# Choice of share of Rh replaced by Au for a target lattice parameter c of ScRh (CsCl type)

Runs with PBEsol in Quantum ESPRESSO 7.5 determine at which share of Rh replaced by Au the lattice parameter c of ScRh (CsCl type) comes to 5.65 Å, within 0.01 Å. Calculations are available only at 0, 33.3, 66.7 and 100 %.

The first run, at 66.7 %, gives 5.79 Å. The result exceeds the target, but one run cannot show the direction. A second run, at 0 %, yields 5.52 Å.

A straight line through the last two runs reaches the target at about 32 %. The nearest available setting, 33.3 %, gives 5.65 Å. This satisfies the target within tolerance, and the search ends.